## Setting the in-plane stress of SiC3 (P-4m2) by adjustment of biaxial strain in the (001) plane

This memo describes a search for the biaxial strain in the (001) plane at which SiC3 (P-4m2) has an in-plane stress of 11.05 GPa, with a tolerance of 1.00 GPa. The calculations use PET-OMAD-S in UPET. Calculations are available only at the following settings: -2, -1, +1 and +2 %.

An initial run is made at −1 % and gives −6.00 GPa.

The value so far is too low. Since more stretching needs more tensile stress, the next run uses +2 %, which gives 10.65 GPa. This is within tolerance. The setting +2 %, giving 10.65 GPa, is therefore accepted after two runs.